Searching crystals that contain tantalum for a target maximum zone-centre phonon frequency without LO shift

One candidate at a time, calculations with PBE in the unnamed code determine the maximum zone-centre phonon frequency without LO shift until one of 13 crystals that contain tantalum gives 569 cm⁻¹ within 20 cm⁻¹. The candidates and their known mean atomic masses are as follows.

```
candidate            mean atomic mass (u)
TaW2MoN4 (P3m1)                     87.58
TaC (P6_3mc)                        96.48
Li2TaAsO6 (R-3)                     36.57
LuTaO4 (P2/c)                       69.99
Mg2TaAlO6 (Fm-3m)                   35.25
TaNbN2 (P-6m2)                      75.47
SrLi2Ta2S7 (I4/mmm)                 57.32
Ta3Au (Pm-3n)                      184.95
TaPb2BiO6 (P4/mmm)                  90.03
Zr3Ta2C5 (R-3m)                     69.56
HfTaN2 (P4/nmm)                     96.86
Ta2MnFe (P4/mmm)                   118.17
TaNbRu2 (P4/mmm)                   119.00
```

The search relies on a trend from earlier results for crystals that contain tantalum: where the mean atomic mass is higher, the maximum zone-centre phonon frequency without LO shift is mostly lower.

1. The first result, for Li2TaAsO6, is 834 cm⁻¹.
2. That is too high, so the next candidate has a higher mean atomic mass: TaNbN2, with a mean atomic mass of 75.47 u. It gives 639 cm⁻¹.
3. A straight line through the last two results reaches the target at a mean atomic mass near 89.43 u. Nearest among those left is TaPb2BiO6 (90.03 u), with a result of 705 cm⁻¹.
4. Against the rule of thumb, TaPb2BiO6 lands further from the target. The mean atomic mass is not all that counts. Since the value lies above the target, the search picks Ta2MnFe, whose mean atomic mass of 118.17 u is higher. It gives 265 cm⁻¹.
5. By a linear estimate, the target corresponds to a mean atomic mass of about 98.73 u. Of the candidates left, HfTaN2 with 96.86 u comes closest and returns 582 cm⁻¹.

After five runs, HfTaN2 reaches the target with a value of 582 cm⁻¹.